Which of these 10 films with (110) faces has an ionisation energy of 7.8 eV, within 0.1 eV? We find out by calculating ionisation energy for one candidate after another with r2SCAN in GPAW. All structures had already been relaxed with PBEsol before these calculations.

Here is the band gap of each candidate, from earlier calculations:

| candidate | crystal structure | film | band gap (eV) |
|---|---|---|---|
| CdGeAs2(110) | I-42d | 12.6 Å | 0.798 |
| InCuSe2(110) | I-42d | 10.2 Å | 0.796 |
| CdTe(110) | – | 9 Å, Te at the surface | 1.901 |
| ZnCdTe2(110) | I-42d | 11.1 Å | 2.020 |
| Ti3Sn3Se2S10(110) | – | 8 Å, Se at the surface | 0.794 |
| Cs2HfCl6(110) | Fm-3m | 10.9 Å | 4.538 |
| Ga2BiSb(110) | – | 9 Å, Sb at the surface | 0.472 |
| SrCaPBr(110) | P4/mmm | 9.2 Å | 0.894 |
| LuNbO4(110) | I4_1/amd | 10.1 Å | 4.216 |
| LiAlH4(110) | P-43m | 8.5 Å | 4.242 |

So to pick the next candidate, we lean on what earlier results show for films with (110) faces: those with a larger band gap mostly have a higher ionisation energy.

Starting with Ga2BiSb(110), the result is 4.6 eV. This is too low. A crystal with a larger band gap is next. This is LuNbO4(110), with a band gap of 4.216 eV. It gives 7.7 eV. So this is the crystal we were looking for.